Adjusting share of In replaced by Al to reach a chosen lattice parameter b in ScInN2 (C2/m)

This workflow looks for the share of In replaced by Al that brings the lattice parameter b of ScInN2 (C2/m) to 2.99 Å, allowing a deviation of 0.01 Å, and answers the question with LDA calculations in VASP 6.6.1. Runs are possible only at the following settings: 0, 33.3, 66.7 and 100 %.

The search begins at 66.7 %, where the calculation gives 3.09 Å. The value lies above the target. Since one run alone does not reveal the direction, a second run is made at 0 %, which gives 3.22 Å. Reversing the direction of the previous step, which proved wrong, the run at 100 % yields 2.99 Å. This result lies within the tolerance around the target of 2.99 Å, so the search stops here after three runs.